The share of P replaced by As at which Be2SiGeP4 (I-4) reaches a target band gap

The aim here is to find the share of P replaced by As that gives Be2SiGeP4 (I-4) a band gap of 0.621 eV within 0.010 eV. All calculations were done with vdW-DF-cx in VASP. The crystal structures had been relaxed with r2SCAN before these calculations. Only 0, 25, 50, 75 and 100 % can be used as settings.

A first run at 50 % results in 0.672 eV. The first result exceeds the target. To find out which way to go, I made a second run at 75 % and obtained 0.626 eV. This falls within the tolerance, which ends the search after two runs.